## Pressure as a means to set the minimum direct gap of Y2GaInO6 (P-6m2)

At which pressure does the minimum direct gap of Y2GaInO6 (P-6m2) come to 4.151 eV, within 0.020 eV? This is answered with HSE06@PBE in GPAW 26.7.0. The crystal structures had been relaxed with PBE before these calculations. The available runs are limited to 0, 1.5, 3 and 6 GPa.

The first run, at 0 GPa, gives 3.958 eV. Too low a result at the end of the range leaves only one direction open. The first run gave such a result. The next run therefore uses 3 GPa. It yields 4.092 eV. The result moved the right way, not far enough. The search goes on to 6 GPa, which gives 4.215 eV. Between 3 GPa and 6 GPa there is no further setting. The target of 4.151 eV falls between their results, but neither lies within the tolerance. So the search stops here. The closer one is 3 GPa, giving 4.092 eV. A linear estimate places the target at about 4.4 GPa.